Calculations at the r2SCAN level in VASP were used to locate the biaxial strain in the (001) plane at which Ba2IrO4 (I4/mmm) attains a volume per atom of 15.2 Å³, to within 0.1 Å³. Runs can be carried out only at -1, 0, +1 and +2 %, with no intermediate settings.

We began at +1 %, which yields 15.6 Å³. So far the value is too high. It is known that stretching a crystal usually gives it more volume, and the search therefore continues with -1 %, for which we obtain 15.2 Å³. This value is within the tolerance, so the search ends after two runs.